At what pressure does the lattice parameter a of Ta (bcc) reach 3.2630 Å, within 0.0020 Å? Calculations with PBEsol in VASP 6.6.1 answer this. No setting other than 0, 2, 4, 6 and 8 GPa is open for a run.

First run: 3.2831 Å at 0 GPa. So far the result is too high. Since pressure usually shortens the lattice parameters, the search moves to 4 GPa. The value there is 3.2625 Å. This lies close enough to the target of 3.2630 Å. The search stops after two runs. By interpolation, exactly 3.2630 Å corresponds to about 3.90 GPa.